The question was which of 12 crystals that contain nickel had a transverse speed of sound of 1.812 km/s, within 0.040 km/s. We calculated the transverse speed of sound one candidate at a time, with EAM in LAMMPS. Earlier work had computed the mean nearest-neighbour distance for all candidates. The values follow.

```
candidate	mean nearest-neighbour distance (Å)
FeCoNi2 (P4/mmm)	2.50
CoNi2Pd (P4/mmm)	2.52
NiCu6 (C2/m)	2.54
FeNi2Pt (Pmmm)	2.47
CoNi2Cu4 (Imm2)	2.50
Ta8CoNi3 (P422)	2.57
Fe3Co3Ni3Pd2Pt (Pm)	2.52
Fe5CoNi4 (C2/m)	2.51
Co4NiCu5 (Cm)	2.51
FeNi4Pd2Pt (P4mm)	2.51
CoNi6Cu (P4/mmm)	2.49
Ni2CuAu5 (P2/m)	2.70
```

We relied on a trend seen in crystals that contain nickel. Where the mean nearest-neighbour distance was larger, the transverse speed of sound was mostly lower. The next candidate was picked on that basis.

The search began with Ni2CuAu5, which gave 1.493 km/s. This was too low. We picked Ta8CoNi3, with a smaller mean nearest-neighbour distance of 2.57 Å. The result was 1.827 km/s. This was the crystal we were looking for. The search stopped.